For Pt3Ge2 (Cmcm), we need the share of Ge replaced by Si at which its mean nearest-neighbour distance comes to 2.557 Å within 0.004 Å. We find it with PBEsol runs in VASP. Any run has to use one of 0, 25, 50, 75 and 100 %.

First, at 25 %: 2.548 Å. The value is below the target. With only one point, the direction is unclear, so we try 75 % and get 2.484 Å. Turning back to the other side, a run at 0 % returns 2.557 Å. Since this falls within the tolerance, no further run is needed.

All runs, in the sequence in which they were carried out, are collected here.

| share replaced (%) | mean nearest-neighbour distance (Å) |
|---|---|
| 25 | 2.548 |
| 75 | 2.484 |
| 0 | 2.557 |